The question is which pressure brings the band gap of ZnSnO2 (P4mm) to 0.971 eV, within 0.050 eV. Calculations with r2SCAN+rVV10 in the unnamed plane-wave code answer it. The set of possible settings is limited to 0, 1.5, 3, 4.5 and 6 GPa.

At 1.5 GPa, the first result is 1.451 eV. The value exceeds the target. One run cannot show which way to go. A second run at 4.5 GPa gives 0.985 eV. The search is done. The setting 4.5 GPa gives 0.985 eV, which meets the target.